**Candidates from crystals of three elements for a required maximum zone-centre phonon frequency without LO shift**

Search over 10 crystals of three elements for a maximum zone-centre phonon frequency without LO shift of 153 cm⁻¹, to within 20 cm⁻¹. Calculations: PET-MAD-S 1.6 in UPET, one crystal at a time. Each candidate's mean atomic mass, known beforehand, is listed below.

\begin{tabular}{lr}
\hline
candidate & mean atomic mass (u) \\
\hline
LiAgCl3 (R3c) & 44.23 \\
Si3Ge2Sn (P3m1) & 58.04 \\
WPb3S6 (Fm-3m) & 99.78 \\
Ta3VSe10 (Amm2) & 98.82 \\
GaAlN2 (P-4m2) & 31.18 \\
HfSiC2 (R3m) & 57.65 \\
AuHgSn8 (C222) & 134.72 \\
KNi2Se2 (I4/mmm) & 62.89 \\
KSnBi (P6\_3mc) & 122.26 \\
B2TeS2 (I4\_1md) & 42.67 \\
\hline
\end{tabular}

For crystals of three elements, a higher mean atomic mass has mostly gone with a lower maximum zone-centre phonon frequency without LO shift in earlier results. This guides the choice here. Run 1: WPb3S6, with a maximum zone-centre phonon frequency without LO shift of 454 cm⁻¹. That is above the target. Moved to a higher mean atomic mass with AuHgSn8, at 134.72 u. Result: 130 cm⁻¹. The last two results, joined by a straight line, meet the target at a mean atomic mass of about 132.24 u. Of the remaining crystals, KSnBi (122.26 u) is closest. It gives 142 cm⁻¹. This crystal meets the target of 153 cm⁻¹. Search ended after three runs.